For EuAu5 (P6/mmm), the share of Au replaced by Ag is to be found at which the density comes to 15.5 g/cm³, with a tolerance of 0.3 g/cm³. The runs are done with PBEsol in VASP. Runs can be performed at the following settings only: 0, 40, 60, 80 and 100 %.

A first run at 40 % gives 13.1 g/cm³. The result is too low, and the direction cannot be told from a single run. At 80 %, 10.7 g/cm³ is then found. The direction was wrong, so the other side is tried at 0 %. This yields 15.5 g/cm³. With this, the target of 15.5 g/cm³ is met within the tolerance, and the search is ended.